Finding the strain along [0001] under uniaxial stress that gives Al4C3 (R-3m) the wanted Poisson's ratio

So here's the problem: for Al4C3 (R-3m), what strain along [0001] under uniaxial stress gives a Poisson's ratio of 0.2165, to within 0.0004? We'll work it out with PBEsol calculations in Quantum ESPRESSO. The set of possible runs is limited to 0, +0.8, +1.6 and +2.4 %.

At 0 %, the first calculation comes out at 0.2194. So the opening run was at the edge of the range, and it gave too high a value. There is no room to go further out, which means every remaining candidate is on one side. We take +0.8 % next and get 0.2165. That meets the target of 0.2165 within the tolerance. The search took two runs in total.